Which of the gallium vacancies has the wanted defect formation energy?

This example searches 12 gallium vacancies for a defect formation energy of 1.20 eV, within 0.07 eV. Using GPAW with PBE+D3(BJ), we calculate the candidates one by one.

Earlier calculations already give the maximum shift of a host atom of each candidate, as listed in the table below.

| candidate | crystal structure | defect | max. shift of a host atom (Å) |
|---|---|---|---|
| Ga8Se7S | P3m1 | Ga vacancy (site 5 of 8), cell of 47 atoms | 1.193 |
| GaSe | R3m | Ga vacancy (site 2 of 2), −1.5% biaxial strain in the (0001) plane, cell of 27 atoms | 1.277 |
| Ga4Te2SeS | P3m1 | Ga vacancy (site 1 of 4), cell of 31 atoms | 1.239 |
| Ga2InSe3 | P3m1 | Ga vacancy (site 1 of 4), cell of 35 atoms | 1.198 |
| Ga2In2Se3S | P3m1 | Ga vacancy (site 2 of 2), cell of 31 atoms | 1.158 |
| Ga2In2SeS3 | P3m1 | Ga vacancy (site 1 of 2), +1.5% biaxial strain in the (0001) plane, cell of 31 atoms | 1.047 |
| GaP | zinc blende | Ga vacancy, cell of 31 atoms | 0.186 |
| GaInSe2 | R3m | Ga vacancy, cell of 27 atoms | 1.217 |
| Ga3InTeSe3 | P3m1 | Ga vacancy (site 3 of 3), +2% biaxial strain in the (0001) plane, cell of 31 atoms | 0.926 |
| Ga5InTe6 | Cm | Ga vacancy (site 5 of 5), cell of 35 atoms | 0.752 |
| Ga3InTe2S2 | P3m1 | Ga vacancy (site 2 of 3), cell of 31 atoms | 0.935 |
| Ga4TeSe2S | P3m1 | Ga vacancy (site 3 of 4), cell of 31 atoms | 1.567 |

Earlier results for gallium vacancies show that those with a larger maximum shift of a host atom mostly have a lower defect formation energy, and this guides the choice of candidates.

For the first candidate, the Ga vacancy in Ga2In2Se3S, the defect formation energy is 2.36 eV.

Too high. The Ga vacancy in Ga4TeSe2S, with a larger maximum shift of a host atom of 1.567 Å, comes next. It yields 1.24 eV.

Since the result lies within the tolerance of the target, this is the crystal we were searching for.